The aim is the biaxial strain in its plane that brings the band gap of BiSbTe3 (single layer) to 0.69 eV, within 0.02 eV. Calculations with r2SCAN+rVV10 in VASP answer this. Structural relaxation was carried out beforehand with LDA. The accessible settings are limited to 0, +0.8, +1.6 and +3.2 %.

The first run, at +1.6 %, gives 0.90 eV. This exceeds the target, and a single point does not show which way to move. A run at +0.8 % gives 1.00 eV. From a straight line through the last two results, the target lies at about +3.28 %. We run at +3.2 %, the nearest setting available, and obtain 0.70 eV. This lies within tolerance, so the search stops after three runs.